Suppose we need the volume per atom of SrHfO3 (I4/mcm) to be 14.06 Å³, within 0.01 Å³. We find the strain along [100] under uniaxial stress that achieves this by calculating with PET-OMat-S in UPET at one setting after another. The calculations can only be run at the following settings: 0, +0.75, +1.5 and +2.25 %.

We begin at 0 % and obtain 13.89 Å³. The result so far is too low. Since stretching a crystal usually gives it more volume, the next setting should lie on the side that corrects this, so we ran +1.5 %, which gave 14.01 Å³.

From a linear estimate based on the last two runs, about +2.13 % should reach the target. The closest setting available is +2.25 %, giving 14.06 Å³. The value is within the tolerance, which completes the search after three runs.